Which of 15 crystals of space group P2 has a volume per atom of 13.043 Å³, within 0.400 Å³? We calculate the volume per atom one candidate at a time with PET-OMAD-S in UPET 0.3.1.

For each candidate, the mean atomic mass is already known:

| candidate | mean atomic mass (u) |
|---|---|
| CaHfTa2O8 | 59.04 |
| MgZnW2O8 | 48.78 |
| TaAl2SbO8 | 40.39 |
| Hf3WSi5Ge3 | 89.80 |
| Y2Sc2AlIn3N8 | 46.95 |
| Zr2HfTiO8 | 44.73 |
| TiSiGeO6 | 27.18 |
| Ti3WSi5Ge3 | 57.15 |
| CuAu3Sn2Sb2 | 141.92 |
| Zr3WSi5Ge3 | 67.99 |
| AgAu2PdSn16 | 125.38 |
| ZrTaWSi6 | 69.39 |
| LaYTa2O8 | 59.81 |
| HfTi3O8 | 37.51 |
| ZrTaMoSi6 | 59.63 |

Earlier results on crystals of space group P2 guide the search. In that group, crystals whose mean atomic mass is higher mostly have a larger volume per atom.

First we compute Hf3WSi5Ge3 and find a volume per atom of 15.661 Å³. Since the value is too high, we choose ZrTaWSi6, with a lower mean atomic mass of 69.39 u, and obtain 14.505 Å³. A straight line through the last two results places the target at a mean atomic mass of about 43.58 u. Among the remaining candidates, Zr2HfTiO8 comes nearest, with 44.73 u, and gives 13.356 Å³. With this the target 13.043 Å³ is reached, and this crystal is our answer. The search uses three runs.